My target is a band gap of 4.367 eV for Si2CN4 (Aea2), with a tolerance of 0.002 eV. I vary the biaxial strain in the (001) plane and calculate each setting with PBE in Quantum ESPRESSO 7.5. Runs are possible only at 0, +1.2, +2.4 and +3.6 %, so the answer has to come from these settings.

My first calculation was at 0 %. The result is 4.370 eV. Since the first value, taken at one end of the available settings, was too high, the remaining candidates all lie on a single side. Next comes +1.2 %, and it gives 4.366 eV.

Since this is within the tolerance, no further runs were needed. To reach exactly 4.367 eV, the interpolated setting would be about +0.90 %.